**How a crystal with a target density is picked out from crystals of space group Fdd2**

The question is which of 9 crystals of space group Fdd2 has a density of 8.6 g/cm³, within 0.2 g/cm³. It is answered by calculating the density of the candidates one by one, with PBE in Quantum ESPRESSO 7.5. Before the search is started, the mean atomic mass is known for every candidate, as shown below.

| candidate | mean atomic mass (u) |
|---|---|
| TiGaSb | 79.8 |
| NaBiS2 | 74.0 |
| LiMnPO4 | 22.4 |
| TiSiGe | 49.5 |
| TaVH | 77.6 |
| HfSiGe | 93.1 |
| Au2O3 | 88.4 |
| Au2S3 | 98.0 |
| Au2Se3 | 126.2 |

Among crystals of space group Fdd2, a higher mean atomic mass has mostly been found together with a higher density in earlier results. The search is guided by this rule.

1. A value of 5.0 g/cm³ is obtained for NaBiS2, the first candidate.
2. The result lies below the target. For this reason Au2Se3 is taken next, as its mean atomic mass is higher (126.2 u). A value of 8.6 g/cm³ is obtained.

This result lies within the tolerance, and the search among the crystals is stopped here after two runs.